Target: a mean nearest-neighbour distance of 2.0729 Å for MgZn2Cd3O6 (Cm), within 0.0007 Å. Setting: biaxial strain in the (001) plane. Method: PBE in GPAW. For this, the options are -0.8, 0, +0.8 and +1.6 %, with nothing outside that list.

First up is -0.8 %, giving 2.0590 Å. +0.8 % comes next, because the value is too low and stretching a crystal usually moves its atoms apart. This run gives 2.0687 Å. A linear estimate from the last two runs points to about +1.49 %. The closest setting we can use is +1.6 %, and it gives 2.0730 Å. That is within tolerance of the target, so the search stops here after three runs.